We determine at what share of Se replaced by Te the formation energy of Sn4Se3S5 (R3m) comes to -0.284 eV/atom within a tolerance of 0.006 eV/atom. The calculations are carried out with PBE in the unnamed plane-wave code. Runs are available at 0, 33.3, 66.7 and 100 % and at no other setting.

We begin at 33.3 %, where the calculation yields -0.316 eV/atom. Because the value is too low and the direction of the change is not yet known, a second calculation is carried out at 100 %, giving -0.242 eV/atom. Drawing a straight line through the two most recent results, we estimate that the target is reached near 62 %. We therefore run at 66.7 %, the closest available setting, and obtain -0.280 eV/atom. The result therefore agrees with the target of -0.284 eV/atom within the tolerance, and no further runs are needed.